## The biaxial strain in its plane needed for a given mean nearest-neighbour distance of SiSnSe3S (single layer)

At which biaxial strain in its plane does the mean nearest-neighbour distance of SiSnSe3S (single layer) reach 2.4705 Å, within 0.0020 Å? Calculations with r2SCAN in GPAW 26.7.0 answer the question. Calculations are available only at -1.2, 0, +1.2 and +2.4 %.

The calculation at 0 %, the first in the series, gives 2.4830 Å.

So far the value is too high. It is known that stretching a crystal usually moves its atoms apart, and this points to -1.2 % as the next setting. The calculation there gives 2.4697 Å.

The target is reached within the tolerance, and the search finishes here.

By interpolation between the runs, the setting for exactly 2.4705 Å is about -1.13 %.